We determine the pressure at which the change in volume per atom of W3Se4O5 (Amm2) reaches -2.5 % to within 0.3 %, using rev-vdW-DF2 calculations performed with Quantum ESPRESSO. The available runs are restricted to settings of 0.5, 1, 1.5 and 2 GPa.

A first calculation is made at 0.5 GPa, giving -1.6 %.

A result that is too high at the outermost setting leaves only one direction open. The subsequent run therefore used 1 GPa, for which the value was -3.0 %. With the target of -2.5 % falling between the results for 0.5 GPa and 1 GPa, and no further setting available between them, the search ends without a result inside the tolerance. The nearest value, -3.0 %, is obtained for 1 GPa. By linear interpolation, the target would correspond to approximately 0.82 GPa.